**A target minimum direct gap among crystals of four elements**

Search among 16 crystals of four elements for a minimum direct gap of 1.35 eV, within 0.06 eV. Each candidate is calculated separately with PBE+D3(BJ), using GPAW. The structures used here are those relaxed with PBEsol. The table below gives the known mean atomic mass of each candidate.

| candidate | structure | mean atomic mass (u) |
|---|---|---|
| Cs2LiInCl6 | P4/mmm | 60.0 |
| Al2GeSnO6 | R3 | 34.1 |
| CdHgSnSe4 | I-4 | 106.8 |
| AlIn2AsP2 | Imm2 | 65.6 |
| Al2InAsP2 | I-4m2 | 50.9 |
| Li2SnPbI6 | P4/mmm | 110.1 |
| MgZnHgTe3 | P3m1 | 112.2 |
| MgZnCd2Se4 | P3m1 | 78.8 |
| MgZn2CdSe4 | Amm2 | 72.9 |
| AlGa2Sb2P | I-4m2 | 73.5 |
| GaIn3As2P2 | Amm2 | 78.2 |
| AlIn2Sb2P | I-4m2 | 88.5 |
| Ga3InAs2P2 | Cm | 67.0 |
| Al2InAsP2 | Imm2 | 50.9 |
| AlGa7As5P3 | Cm | 61.4 |
| Al2Ga3InP6 | P-4m2 | 47.0 |

For crystals of four elements, earlier results indicate that the minimum direct gap is mostly smaller where the mean atomic mass is higher. The choice of candidates follows this trend.

1. Li2SnPbI6 is calculated first and gives 0.51 eV.
2. Too low, so a lower mean atomic mass is chosen: AlGa2Sb2P, at 73.5 u. Result: 0.60 eV.
3. To raise the result, Al2GeSnO6 is taken next, with a lower mean atomic mass of 34.1 u. It gives 1.93 eV.
4. To lower the result, Cs2LiInCl6 is taken next, with a higher mean atomic mass of 60.0 u. It gives 1.31 eV.

The tolerance is met, and the search ends with this crystal.